This search asks which of 13 bismuth-doped crystals has a change in volume per atom of 0.554 %, within 0.090 %. We calculate the change in volume per atom with r2SCAN in VASP 6.6.1, one candidate at a time.

The table below shows the distance to the site's neighbours of each candidate, as found in earlier calculations.

```
candidate   crystal structure                      defect  mean distance to neighbours (Å)
ZrWN2                   P-6m2  Bi-doped, cell of 32 atoms                             2.26
SnPb3Te3Se             P4/mmm  Bi-doped, cell of 32 atoms                             3.21
B5Sb2AsP2                 R3m  Bi-doped, cell of 30 atoms                             2.27
Si2Ge3C                  P3m1  Bi-doped, cell of 24 atoms                             2.62
MgTe                NiAs type  Bi-doped, cell of 48 atoms                             2.99
In2SbAs                  P3m1  Bi-doped, cell of 36 atoms                             2.86
MgSnAsP            I2_12_12_1  Bi-doped, cell of 32 atoms                             2.74
Zn3SeS2                  P3m1  Bi-doped, cell of 24 atoms                             2.61
CdSnAs2                 I-42d  Bi-doped, cell of 32 atoms                             2.78
SnPbTeS                   R3m  Bi-doped, cell of 28 atoms                             3.17
Si9Ge                     R3m  Bi-doped, cell of 40 atoms                             2.62
ZnCdSe2                  P3m1  Bi-doped, cell of 32 atoms                             2.75
Cu2HgBr4                I-42m  Bi-doped, cell of 35 atoms                             2.81
```

In earlier results, bismuth-doped crystals whose distance to the site's neighbours is larger mostly show a change in volume per atom that is smaller. The choice of candidates relies on this.

For Bi-doped CdSnAs2, the first candidate, the calculation yields 1.292 %. That is too high, so the next candidate has a larger distance to the site's neighbours: Bi-doped MgTe, at 2.99 Å. It gives 0.357 %. From a straight line through the last two points, the target lies at a distance to the site's neighbours near 2.95 Å. The nearest remaining crystal, Bi-doped In2SbAs at 2.86 Å, returns 0.512 %. With this result inside the tolerance, the search is complete.